This memo records a search among 13 crystals of four elements for an elastic constant C11 of 230.95 GPa within 10.00 GPa, calculating one candidate at a time with MACE-MPA-0+D3(BJ) in MACE 0.3.16.

For each candidate, formation energy is already available from earlier calculations:

```
candidate    structure  formation energy (eV/atom)
ZrTiSe2S2         P3m1                     -1.3709
AlGa2In2Sb5        R3m                     -0.0625
Zn2Al3GaO8        R-3m                     -2.6227
Sc2GaInO6        P-3m1                     -2.7027
Ba2TiSnO6        Fm-3m                     -2.8913
LuScAl2O6           R3                     -3.5253
BaHfAs2O8        P-3m1                     -2.3916
ScAlBi2O6           R3                     -2.4647
Li4Ga3InSe8        R3m                     -0.8345
LaTi2AgO6       P4/mmm                     -2.9305
Sc2Al2InN5      I4/mmm                     -1.2781
LaTaSi2O8        I-4m2                     -3.0800
TaNbAg2O6          R-3                     -2.0496
```

Guide for crystals of four elements: a higher formation energy mostly means a lower elastic constant C11, according to earlier results.

Starting with BaHfAs2O8, the calculated elastic constant C11 is 144.13 GPa.

The last value is too low. Moving to a lower formation energy, the next candidate is LaTaSi2O8, with -3.0800 eV/atom. It gives 343.29 GPa.

A straight line through the last two results places the target at a formation energy of about -2.6917 eV/atom. Of the remaining candidates, Sc2GaInO6 is nearest, at -2.7027 eV/atom, and gives 230.36 GPa.

This crystal satisfies the requirement, so no further candidates are checked. Total: three runs.